The target is a mean nearest-neighbour distance of 2.783 Å for NaMgAs (P4/nmm), within 0.004 Å. I varied the pressure and calculated each setting with PBE in CP2K. I can only run it at 0, 0.5, 1 and 2 GPa.

At 0 GPa, the first result is 2.818 Å.
The current value is too high. The relevant fact here is that pressure usually brings the atoms closer together. Following it, the next setting is 0.5 GPa. That run gives 2.804 Å.
A straight line through the last two runs reaches the target at about 1.25 GPa. The nearest available setting is 1 GPa, which gives 2.791 Å.
Still short of the target, though in the right direction. At 2 GPa the result is 2.770 Å.
I ran out of settings to try. The target of 2.783 Å is bracketed by 1 GPa and 2 GPa, which sit next to each other. Neither result is close enough. The best available is 1 GPa, at 2.791 Å. Drawing a straight line between the two results, the target would fall at about 1.38 GPa.

I have put every run in the table below, in order.

| pressure (GPa) | mean nearest-neighbour distance (Å) |
|---|---|
| 0 | 2.818 |
| 0.5 | 2.804 |
| 1 | 2.791 |
| 2 | 2.770 |